To find a crystal with a density of states near the Fermi level of 0.48 states/eV per atom within 0.02 states/eV per atom among 11 crystals that contain potassium, candidates are calculated one after another with PBE in the unnamed plane-wave code.

Earlier calculations provide the mean nearest-neighbour distance of all candidates, as summarized below.

| candidate | mean nearest-neighbour distance (Å) |
|---|---|
| KNb2BiO6 (Fm-3m) | 2.1954 |
| KScAl2Au2 (Cm) | 2.6981 |
| KYAl2Au2 (Cm) | 2.7749 |
| RbKDy2S4 (C2/m) | 2.8949 |
| K2AgF4 (C2/m) | 2.3414 |
| KPd2As2 (P4/mmm) | 2.7399 |
| KBaAl2Au2 (Cm) | 2.8395 |
| KFe2As2 (I4/mmm) | 2.5524 |
| KNb2AlO6 (P4/mmm) | 2.1766 |
| KLaCr2O6 (P4/mmm) | 2.0599 |
| RbKCu2O3 (R-3m) | 2.1715 |

The choice is guided by earlier results for crystals that contain potassium: in these, a larger mean nearest-neighbour distance mostly comes with a higher density of states near the Fermi level. KScAl2Au2 comes first and gives 0.61 states/eV per atom. With the result above the target, the search moves to a smaller mean nearest-neighbour distance and takes KFe2As2 (2.5524 Å), which gives 0.82 states/eV per atom. The step to KFe2As2 led away from the target, against the rule of thumb, so the mean nearest-neighbour distance cannot be the whole story. The search carries on. Since the result exceeds the target, the next choice is RbKCu2O3, whose mean nearest-neighbour distance of 2.1715 Å is smaller. It yields 0.51 states/eV per atom. A value that is too high calls for a smaller mean nearest-neighbour distance, so KLaCr2O6, whose mean nearest-neighbour distance is 2.0599 Å, is calculated next, giving 0.49 states/eV per atom. The search therefore ends here, with this crystal as the one sought.